A maximum zone-centre phonon frequency without LO shift of 126.0 cm⁻¹ is wanted, within 20.0 cm⁻¹. The candidates are 14 crystals of space group P4/nmm. Each is calculated in turn, with PBE in VASP 6.6.1. Earlier work provides volume per atom for each candidate, as listed in the following table.

```
candidate,volume per atom (Å³)
BaBrF,26.055
BeCuP,12.172
HfBrCl,22.134
BeInP,18.152
LaClO,19.853
RbCuTe,30.283
ZrBrCl,23.153
PbClF,21.090
TiBrCl,22.598
PdMoGe,16.184
NaMgSb,27.840
ZrPtP2,16.263
ScInN2,12.309
NaAgTe,26.237
```

It has been found for crystals of space group P4/nmm that, where the volume per atom is larger, the maximum zone-centre phonon frequency without LO shift is mostly lower. This guides the search.

The search begins with PbClF. It gives 277.5 cm⁻¹.

The value is too high. The next candidate, NaAgTe, has a larger volume per atom (26.237 Å³). For it, 132.9 cm⁻¹ is obtained.

With this crystal, the search is complete after two runs.